Here the aim is to adjust the share of Ni replaced by Co until the mean nearest-neighbour distance of VNi4Mo (C2/m) comes within 0.0020 Å of 2.5065 Å. Each run is a calculation with PBE in VASP 6.6.1. Only the settings 0, 25, 50, 75 and 100 % are available for the calculations.

To begin with, we try 50 %, and the result is 2.5184 Å.
This is too high. Since a single run does not tell us in which direction to go, we make a second run at 100 %, which gives 2.5068 Å.
Since this value is close enough to the target of 2.5065 Å, the search is complete. It took two runs.